## A screen of films that contain antimony for a desired work function

This section seeks, among 12 films that contain antimony, a crystal whose work function equals 4.011 eV to within 0.030 eV, with each candidate calculated in turn using PBE as implemented in VASP 6.6.1. The table below gives the mean nearest-neighbour distance of the candidates, taken from earlier calculations.

| candidate | crystal structure | film | mean nearest-neighbour distance (Å) |
|---|---|---|---|
| B3SbP2(11-20) | P3m1 | 10.2 Å | 1.989 |
| Ru2Sb2TeS(001) | P2_1 | 6.0 Å | 2.429 |
| AlNi2Sb(110) | Pmm2 | 4.8 Å | 2.461 |
| LaPd2Sb2(100) | P4/nmm | 9.4 Å | 2.751 |
| NiAuSb2(11-20) | P-3m1 | 8.4 Å | 2.595 |
| Bi2Sb3(11-20) | – | 11 Å, Bi at the surface | 2.920 |
| FeSb(11-20) | NiAs type | 8.0 Å | 2.560 |
| FeSb2(010) | – | 13 Å, Sb at the surface | 2.564 |
| Ni2Sb3As(100) | – | 10 Å, As at the surface | 2.432 |
| Ni2Sb3P(100) | – | 10 Å, P at the surface | 2.390 |
| In3BiSb2(100) | – | 7 Å, Sb at the surface | 3.132 |
| BiSbTe3(100) | Immm | 6.8 Å | 3.030 |

The choice of candidates is guided by earlier results for films that contain antimony, in which the work function is mostly smaller where the mean nearest-neighbour distance is larger.

The search opens with B3SbP2(11-20), for which the work function comes to 4.742 eV. The result lies above the target, so the next candidate should have a larger mean nearest-neighbour distance. This is LaPd2Sb2(100), whose mean nearest-neighbour distance is 2.751 Å, and it yields 4.133 eV. A linear estimate from the two latest results gives a mean nearest-neighbour distance of about 2.904 Å for the target, and Bi2Sb3(11-20), which at 2.920 Å comes nearest among the remaining crystals, gives 4.002 eV. This crystal thus meets the target of 4.011 eV, which concludes the search.